Which of 11 crystals that contain scandium has an effective hole mass of 0.58 mₑ, within 0.10 mₑ? To find out, we calculate the effective hole mass for one candidate after another with mBJ in VASP. These calculations start from structures that had already been relaxed with PBEsol. Earlier calculations already give the band gap of each candidate, as listed in the table below.

\begin{tabular}{lrr}
\hline
candidate & structure & band gap (eV) \\
\hline
Sc2SeO2 & I4/mmm & 2.0 \\
ScAlGaN3 & I4mm & 1.8 \\
ScAl2InO6 & Cm & 5.3 \\
Sc4Al3GaN8 & Pm & 1.6 \\
Ca2ScTaO6 & P4/mmm & 3.3 \\
ScAlN2 & R-3m & 1.8 \\
ScBN2 & R3m & 3.6 \\
ScInBi2O6 & R-3 & 3.7 \\
LuScO3 & R3m & 4.6 \\
Sc2GaN3 & I4/mmm & 1.4 \\
YSc3InN5 & I4mm & 1.1 \\
\hline
\end{tabular}

Earlier results for crystals that contain scandium show that those with a larger band gap mostly have a larger effective hole mass, and this guides which candidate to try next. The first candidate is Sc4Al3GaN8, and its effective hole mass comes out as 0.45 mₑ. Below target. The next choice is ScAlN2, with a larger band gap of 1.8 eV. Its result is 0.56 mₑ. This is the crystal we were looking for, so the search ends here, after two runs.